The question here is which uniaxial strain along x brings the pressure of AgInTe2 (chalcopyrite) to 1.1 GPa within 0.1 GPa. It is answered with LDA calculations in the unnamed plane-wave code. At settings other than -3, -2.25, -1.5 and −0.75 %, no runs could be done.

The first run, at −3 %, gives 1.6 GPa. Up to this point the value was too high. It is known that stretching a crystal lowers the pressure in it, so the search moved to −2.25 % and obtained 1.2 GPa. This meets the target within the tolerance, which ended the search.